### Finding a wanted ionisation energy among single layers

Which of 12 single layers has an ionisation energy of 8.0 eV, within 0.1 eV? To answer this, the ionisation energy is computed with HSEsol, using VASP, for one candidate at a time. The crystal structures were relaxed beforehand with a different method, PBEsol. The following table summarizes the band gap of the candidates, as obtained in earlier calculations.

| candidate | band gap (eV) |
|---|---|
| AlClO | 7.39 |
| CrI3 | 2.12 |
| W3MoS8 | 2.38 |
| Al2SeS | 2.77 |
| RbI | 4.97 |
| MgCl2 | 7.44 |
| MgO | 4.36 |
| HfSn3Se8 | 0.91 |
| In2SeS | 2.60 |
| InF | 2.36 |
| GeO | 3.17 |
| W2MoTe6 | 1.66 |

Earlier results for single layers show that those with a larger band gap mostly have a higher ionisation energy. This guides the choice of candidates.

The first candidate is InF, whose ionisation energy comes out as 5.2 eV. Because the last result is too low, the search moves to a crystal with a larger band gap, namely AlClO (7.39 eV). The result is 8.9 eV. Because the last result is too high, the search moves to a crystal with a smaller band gap, namely RbI (4.97 eV). The result is 6.4 eV. The search ended without a match. Judging from the results so far and the rule that guided the search, the sought crystal should have a band gap between 4.97 eV and 7.39 eV, but none of the untried candidates falls in that range. The closest result, 8.9 eV, belonged to AlClO.